Here I looked for the share of Ge replaced by Sn that gives SiGe (P-6m2) a lattice parameter a of 3.91 Å, allowing a deviation of 0.02 Å. All runs used r2SCAN in the unnamed plane-wave code. One thing to be aware of is that the setting cannot be varied freely. Runs are possible at 0, 16.7, 50, 83.3 and 100 % and at no other values.

I started at 100 %, which gives 4.23 Å. Starting at an extreme setting has a useful consequence here: the value was too high, so every remaining candidate lies on the same side. The next run used 83.3 % and returned 4.18 Å.

That step went the right way but not far enough, so the next run is at 16.7 %, further on. It gives 3.96 Å. A linear estimate from the last two runs suggests 2 %. I ran the nearest available setting, 0 %, and got 3.91 Å. That is close enough to 3.91 Å, so no further runs were needed.